Using r2SCAN in VASP, we look for the strain along [010] under uniaxial stress that brings the effective hole mass of NbVO5 (Cc) to 2.34 mₑ, allowing a tolerance of 0.02 mₑ. No settings other than 0, +1, +2 and +3 % were considered in the runs.

Starting at 0 %, the result is 2.60 mₑ. A value that is too high at the very end of the range leaves only one direction open. The search accordingly moves to +1 %, where the result is 2.45 mₑ. A straight line through the last two runs reaches the target at about +1.7 %. The nearest available setting is +2 %, which gives 2.33 mₑ. With the result now inside the tolerance, the search ends. It required three runs in all.

The runs discussed so far are gathered below, arranged in the sequence in which they were performed.

| strain (%) | hole mass (mₑ) |
|---|---|
| 0 | 2.60 |
| 1 | 2.45 |
| 2 | 2.33 |